It is asked which of 11 films that contain arsenic has an electron affinity of 3.71 eV, within 0.06 eV. The electron affinity is calculated with HSE06@PBE in GPAW for one candidate at a time. The geometries had been obtained in advance by relaxation with r2SCAN.

Values of the band gap are available from earlier calculations for all candidates and are summarised in the following table.

\begin{tabular}{lrrr}
\hline
candidate & crystal structure & film & band gap (eV) \\
\hline
AlGa2As2P(010) & Imm2 & 4.0 Å & 2.484 \\
ZnSnAsP(010) & Cc & 8.1 Å & 1.227 \\
AlGa4As4P(100) & Imm2 & 6.0 Å & 0.924 \\
KAsF6(11-20) & R-3 & 3.7 Å & 8.371 \\
CaBe2As2(11-20) & P-3m1 & 7.7 Å & 2.103 \\
Ga2AsP(11-20) & R3m & 9.8 Å & 1.496 \\
AlInAs2(100) & Pmn2\_1 & 6.2 Å & 1.175 \\
AlIn2As3(100) & I-4m2 & 10.5 Å & 1.406 \\
Ga3AlAs4(11-20) & P3m1 & 8.0 Å & 2.091 \\
Al2GaAs3(11-20) & P3m1 & 4.0 Å & 2.551 \\
GaAs(110) & zinc blende & 16.0 Å & 1.509 \\
\hline
\end{tabular}

The selection makes use of the observation, from earlier results for films that contain arsenic, that a larger band gap is mostly accompanied by a smaller electron affinity. As the first candidate, AlGa2As2P(010) is taken. Its electron affinity comes out as 3.35 eV. This result is too low, so a crystal with a smaller band gap is taken next: AlIn2As3(100), with a band gap of 1.406 eV. It gives 3.89 eV. From a straight line through the two most recent results, a band gap of about 1.765 eV is expected to meet the target. The next candidate is GaAs(110), whose band gap of 1.509 eV comes closest, and the result is 3.74 eV. This crystal is therefore the one that was sought, and the search ends.